## Target band gap for AlGaIn4Se3S3 (Cm): search over the biaxial strain in the (001) plane

Calculations with HSE06@PBE in GPAW 26.7.0 are used to find at which biaxial strain in the (001) plane the band gap of AlGaIn4Se3S3 (Cm) comes to 2.09 eV, within 0.02 eV. Relaxation of the structures was done earlier with PBE+D3(BJ), not with the method used here. The choice of setting is limited to -2, -1, 0, +1 and +2 %.

A first calculation at 0 % yields 1.98 eV.

This is too low. One run does not show which way to go, so a second run is made at -1 %. It gives 2.10 eV.

This lies within the tolerance. The search stops here, after two runs.